At what shear strain between [001] and [110] does the mean nearest-neighbour distance of Al (fcc) reach 2.8147 Å, within 0.0020 Å? Calculations with PBEsol in ABINIT answer this. The available settings are 0, +1.12, +2.25 and +3.38 %. No others can be computed.

At 0 %, the result is 2.8374 Å.

The value from the first run is too high. That run used an extreme setting, so every remaining setting lies on one side. We try +1.12 % next and get 2.8262 Å.

By a linear estimate, the target lies at about +2.3 %. The closest available setting is +2.25 %, and it gives 2.8149 Å.

Close enough to the target of 2.8147 Å. The search ends after three runs.

The table lists all runs in the order they were made.

```json
[
  {"strain (%)": 0, "mean nearest-neighbour distance (Å)": 2.8374},
  {"strain (%)": 1.12, "mean nearest-neighbour distance (Å)": 2.8262},
  {"strain (%)": 2.25, "mean nearest-neighbour distance (Å)": 2.8149}
]
```